Locating the biaxial strain in the (111) plane that gives Ti3AlN (Pm-3m) a chosen volume per atom

For Ti3AlN (Pm-3m), the question is which biaxial strain in the (111) plane gives a volume per atom of 14.29 Å³, to within 0.04 Å³. It is answered with SCAN+rVV10 calculations in VASP 6.6.1. Calculations are restricted to -3, -1.5, 0, +1.5 and +3 %, with no values in between.

At +1.5 %, the first result is 14.06 Å³. +3 % is chosen next because the value is too low and stretching a crystal usually gives it more volume. It gives 14.30 Å³. This is within the tolerance, so the search ends.